## Search among crystals of space group P3m1 for a target transverse speed of sound

Which of 12 crystals of space group P3m1 has a transverse speed of sound of 2.367 km/s, within 0.090 km/s? The transverse speed of sound is calculated for one candidate at a time, with PET-OMAD-S in UPET 0.3.1.

The mean nearest-neighbour distance of each candidate, known from earlier calculations, is listed in the following table.

```
candidate   mean nearest-neighbour distance (Å)
VGaC2                                    1.9331
KNa5Sb2                                  3.1585
HfNbCN                                   2.2523
Hg3Te2S                                  2.6803
AlIn2SbAs2                               2.5827
VSi3C4                                   1.8942
GeSn2Te2Se                               2.9385
InAu2Pd                                  2.7571
TaNbSi2C4                                1.9538
BeCdSeS                                  2.2571
CdHgTeSe                                 2.6935
InBSb2                                   2.4264
```

A trend known from earlier results for crystals of space group P3m1 was used: a larger mean nearest-neighbour distance mostly goes with a lower transverse speed of sound.

HfNbCN is calculated first. A transverse speed of sound of 3.648 km/s is obtained. With the result too high, Hg3Te2S is taken next, as its mean nearest-neighbour distance of 2.6803 Å is larger. It gives 1.276 km/s. A straight line through the last two results puts the target at a mean nearest-neighbour distance of about 2.4834 Å. Of the remaining candidates, InBSb2 comes closest with 2.4264 Å, and it gives 1.883 km/s. A straight line through the last two results puts the target at a mean nearest-neighbour distance of about 2.2239 Å. Of the remaining candidates, BeCdSeS comes closest (2.2571 Å), and it gives 2.342 km/s. The target 2.367 km/s is thereby met, so this crystal was taken as the one looked for.